Searching among films that contain cobalt for a chosen net spin moment per atom

In this example we have 13 films that contain cobalt and want to find one whose net spin moment per atom is 0.6 μB, within 0.1 μB. The net spin moment per atom is calculated for one candidate at a time, using PBE in Quantum ESPRESSO.

Earlier calculations have already provided the density of states near the Fermi level for every candidate, as shown in the table below.

\begin{tabular}{lrrr}
\hline
candidate & crystal structure & film & DOS within 0.2 eV of the Fermi level (states/eV per atom) \\
\hline
CoTe2(010) & – & 9 Å, Te at the surface & 0.725 \\
Fe4Co(0001) & R-3m & 8.2 Å & 0.897 \\
Co4Pd(010) & Immm & 7.1 Å & 1.223 \\
Co2Ir4P3(111) & – & 10 Å, Co at the surface & 0.900 \\
ZnCo(10-10) & P6/mmm & 7.1 Å & 0.933 \\
CoPd(001) & Fd-3m & 7.5 Å & 1.275 \\
Co2Ni5(110) & – & 9 Å, Co at the surface & 1.479 \\
CoAs(001) & Pnma & 5.9 Å & 0.589 \\
AlCo(10-11) & R-3m & 9.3 Å & 0.665 \\
CoRu(10-10) & P-3m1 & 6.9 Å & 1.298 \\
Fe3Co(110) & Fm-3m & 8.0 Å & 0.752 \\
CoNiPt2(110) & Pmmm & 8.7 Å & 1.239 \\
Co3Ni2Si5(110) & – & 10 Å, Ni at the surface & 0.668 \\
\hline
\end{tabular}

To choose among the candidates, we rely on earlier results for films that contain cobalt. In those, a higher density of states near the Fermi level has mostly been accompanied by a larger net spin moment per atom.

1. To get started, we calculate CoRu(10-10) and obtain 0.9 μB.
2. To bring the value down toward the target, we pick a crystal with a lower density of states near the Fermi level, namely Co4Pd(010) with 1.223 states/eV per atom. It yields 1.5 μB.
3. The rule of thumb did not work for Co4Pd(010), whose result lies further from the target. The density of states near the Fermi level is evidently not the whole story, and we keep searching. To bring the value down toward the target, we pick a crystal with a lower density of states near the Fermi level, namely Fe4Co(0001) with 0.897 states/eV per atom. It yields 2.5 μB.
4. Contrary to the rule, Fe4Co(0001) takes us further from the target. Clearly the density of states near the Fermi level alone does not decide the outcome, so we carry on. Since the result is too high, the next candidate should have a lower density of states near the Fermi level. CoAs(001), at 0.589 states/eV per atom, gives 0.0 μB.
5. A linear estimate from the last two results gives a density of states near the Fermi level of about 0.663 states/eV per atom. The closest remaining candidate is AlCo(10-11), at 0.665 states/eV per atom. The result is 0.6 μB.

That is close enough to 0.6 μB, which makes this crystal the one we wanted. We needed five runs to find it.